We search 12 crystals that contain aluminium for a formation energy of -0.975 eV/atom within 0.100 eV/atom. The formation energy of each candidate is calculated separately with r2SCAN in VASP 6.6.1.

We list the mean nearest-neighbour distance of the candidates in the table below. The values are taken from earlier calculations.

```json
[
  {"candidate": "MgAlGaO4", "structure": "Imma", "mean nearest-neighbour distance (Å)": 1.94},
  {"candidate": "Al3CoNiCu", "structure": "Amm2", "mean nearest-neighbour distance (Å)": 2.46},
  {"candidate": "Ti4AlAsC2", "structure": "P-6m2", "mean nearest-neighbour distance (Å)": 2.29},
  {"candidate": "Al5BAs6", "structure": "P3m1", "mean nearest-neighbour distance (Å)": 2.36},
  {"candidate": "Ti2Al2RhRu3", "structure": "P4/mmm", "mean nearest-neighbour distance (Å)": 2.59},
  {"candidate": "Al5Cd3", "structure": "P2/m", "mean nearest-neighbour distance (Å)": 2.85},
  {"candidate": "Al3SbAs2", "structure": "Imm2", "mean nearest-neighbour distance (Å)": 2.49},
  {"candidate": "Al2SbP", "structure": "P3m1", "mean nearest-neighbour distance (Å)": 2.45},
  {"candidate": "LiAlO2", "structure": "I4_1/amd", "mean nearest-neighbour distance (Å)": 1.89},
  {"candidate": "Al2GaIn3As6", "structure": "Pm", "mean nearest-neighbour distance (Å)": 2.50},
  {"candidate": "ScAlGa2In4O12", "structure": "P1", "mean nearest-neighbour distance (Å)": 1.94},
  {"candidate": "Al8Bi3Sb3P2", "structure": "P3m1", "mean nearest-neighbour distance (Å)": 2.59}
]
```

The choice of candidates is guided by earlier results for crystals that contain aluminium. In these, the formation energy is mostly higher when the mean nearest-neighbour distance is larger.

For Al5Cd3, the first candidate, the formation energy is 0.189 eV/atom. The value lies above the target. The next choice is Al2GaIn3As6, with a smaller mean nearest-neighbour distance of 2.50 Å. It gives -0.456 eV/atom. Drawing a straight line through the last two results gives a mean nearest-neighbour distance near 2.22 Å. Ti4AlAsC2, with a mean nearest-neighbour distance of 2.29 Å, is the nearest candidate left and yields -0.918 eV/atom. This crystal meets the target within the tolerance. The search is complete.